### Screening crystals that contain sulfur for a target formation energy

Among 9 crystals that contain sulfur, which one has a formation energy equal to -0.83 eV/atom, to within 0.03 eV/atom? We answer this by calculating the formation energy of candidates in turn, using PET-OMAD-S in UPET.

Each candidate's mean atomic mass is available in advance, and the values are set out below.

| candidate | mean atomic mass (u) |
|---|---|
| Cd2HgS3 (P3m1) | 86.9 |
| ScSbTe2S (Cm) | 90.8 |
| Ca2CdCuS4 (P4/mmm) | 48.0 |
| Be3CdSe3S (R3m) | 51.1 |
| ZnPb2TeS2 (I4mm) | 111.9 |
| Mg6Se5S (Cm) | 47.7 |
| CdZnS2 (I-42d) | 60.5 |
| ZnS (wurtzite) | 48.7 |
| Pb4Se3S (Imma) | 137.2 |

Earlier results for crystals that contain sulfur show that those with a higher mean atomic mass mostly have a higher formation energy. We use this to guide the choice. We begin with ScSbTe2S, and its formation energy is found to be -0.77 eV/atom. That is too high, so we turn to a crystal with a lower mean atomic mass: Cd2HgS3, whose mean atomic mass is 86.9 u. It gives -0.48 eV/atom. Contrary to the rule of thumb, Cd2HgS3 takes us further from the target. Clearly the mean atomic mass does not settle the matter alone, and we continue. Since the value is too high, we choose ZnS, with a lower mean atomic mass of 48.7 u, and obtain -0.83 eV/atom. This crystal is therefore the one we wanted, found after three runs.